Using PBE+D3(BJ) in Quantum ESPRESSO 7.5, candidates from 12 crystals that contain phosphorus are calculated one after the other until one has a volume per atom within 1.00 Å³ of 15.34 Å³. Candidates and their known mean atomic mass:

```
candidate     structure  mean atomic mass (u)
AlBP2              P3m1                 24.93
In2AsP              R3m                 83.88
Al2PBr              R3m                 41.21
ZnCdP2O6             R3                 33.57
InP         zinc blende                 72.90
Sr3BiP            P-6m2                100.56
SrPbPI             Pmm2                113.17
Ge2P2Te           P-3m1                 66.96
AlInSbP             R3m                 73.63
CuSbPCl            P3m1                 62.93
AlB3P2N2           Imm2                 18.67
Al2B2AsPN2        P-6m2                 26.19
```

Previous data on crystals that contain phosphorus link a higher mean atomic mass to a larger volume per atom in most cases, and that steers which candidate comes next.

1. For AlBP2, the first candidate, the calculated volume per atom is 14.01 Å³.
2. Since this falls short, a candidate with a higher mean atomic mass is chosen: Al2B2AsPN2 (26.19 u), which returns 14.55 Å³.

Found it. This crystal meets the tolerance after two runs.